Which pressure gives Ti4CdP4S (I4/mmm) a lattice parameter c of 4.9355 Å, within 0.0070 Å? This is found by calculation, with PBEsol in SIESTA. The choice is restricted to 0, 4, 8 and 16 GPa.

The search begins at 0 GPa, which gives 4.9734 Å.

4 GPa is tried next because the value so far is too high and pressure usually shortens the lattice parameters. The result is 4.9352 Å. That is within the tolerance, so the search ends here.